# Search among elemental crystals for a given minimum optical phonon frequency

Aim: find which of 8 elemental crystals has a minimum optical phonon frequency of 31.4 cm⁻¹, within 6.0 cm⁻¹. The minimum optical phonon frequency is calculated with r2SCAN+rVV10 in VASP, one candidate at a time. Known values of volume per atom from earlier calculations are given in the table for each candidate.

| candidate | structure | volume per atom (Å³) |
|---|---|---|
| Be | hcp | 7.914 |
| Zr | hcp | 23.307 |
| Fe | hcp | 9.812 |
| Te | P3_121 | 34.394 |
| Te | P3_221 | 34.398 |
| Yb | hcp | 39.173 |
| S | P3_221 | 24.695 |
| As | R-3m | 21.940 |

Among elemental crystals, a larger volume per atom mostly goes with a lower minimum optical phonon frequency, according to earlier results. We use this to choose the next candidate.

The search starts with Fe. Result: 245.3 cm⁻¹. The result is too high. Next is a crystal with a larger volume per atom: S, with 24.695 Å³. It gives 121.9 cm⁻¹. A straight line through the last two results puts the target at a volume per atom of about 35.610 Å³. Of the candidates left, Te (P3_221) comes nearest with 34.398 Å³, and it gives 87.7 cm⁻¹. Above the target. Next candidate: Yb, with a larger volume per atom of 39.173 Å³. Result: 30.4 cm⁻¹. This is the crystal we were looking for. No further candidate is needed.